To find a crystal with an electronic permittivity of 7.4, within 0.2, among 11 crystals of two elements, the candidates are calculated successively with LDA in Quantum ESPRESSO. The geometries were not optimised in this step, having previously been relaxed with PBE.

The table below lists the minimum direct gap of each candidate, taken from earlier calculations.

```
candidate,minimum direct gap (eV)
La2O3 (P-3m1),3.8
Zr3N4 (I-43d),1.6
SiO2 (rutile),5.0
Si3N4 (P6_3/m),4.3
B6P (R-3m),2.4
Y2O3 (P-3m1),4.3
AlN (zinc blende),4.0
GaN (zinc blende),1.6
Al2O3 (R-3c),5.8
SiO2 (P3_221),5.8
BAs (wurtzite),2.1
```

Earlier results for crystals of two elements show that those with a larger minimum direct gap mostly have a lower electronic permittivity, and this guides the choice of candidates. The first calculation, for SiO2 (rutile), gives an electronic permittivity of 3.5. The result lies below the target. A candidate with a smaller minimum direct gap is therefore selected, namely B6P, at 2.4 eV, and its calculation yields 7.5. Accordingly, this is the crystal that was looked for, and no further candidates need be examined.